Which of 10 crystals that contain nickel has a degree of spin polarisation near the Fermi level of 50.1 %, within 2.0 %? To find out, we calculate the degree of spin polarisation near the Fermi level with PBE in VASP 6.6.1, one candidate at a time. Keep in mind that a different method, LDA, was used to relax the crystal structures before these calculations were done.

The mean atomic mass is already known for every candidate and is listed in the table below.

| candidate | structure | mean atomic mass (u) |
|---|---|---|
| Mn2FeNi3 | Cmmm | 56.97 |
| Fe3CoNiPt | P3m1 | 80.04 |
| FeCo2Ni | P4/mmm | 58.10 |
| MnFe3NiPt | P3m1 | 79.37 |
| CoNiPt2Si2 | R-3m | 93.99 |
| Fe3NiPtRu | P3m1 | 87.06 |
| Fe3NiPdPt | P3m1 | 87.95 |
| FeNiB2 | Amm2 | 34.04 |
| FeNiPt2Si2 | R-3m | 93.48 |
| NiPd | R-3m | 82.56 |

For crystals that contain nickel, earlier results show that the mean atomic mass and the degree of spin polarisation near the Fermi level mostly rise together, so that a higher mean atomic mass goes with a higher degree of spin polarisation near the Fermi level. We used this trend to pick the next candidate.

1. The calculation for Mn2FeNi3, the first candidate, gives 8.3 %.
2. That lies below the target, so we move to CoNiPt2Si2, which has a higher mean atomic mass of 93.99 u. The calculation gives 52.0 %.

With this result the crystal meets the requirement, and the search stops.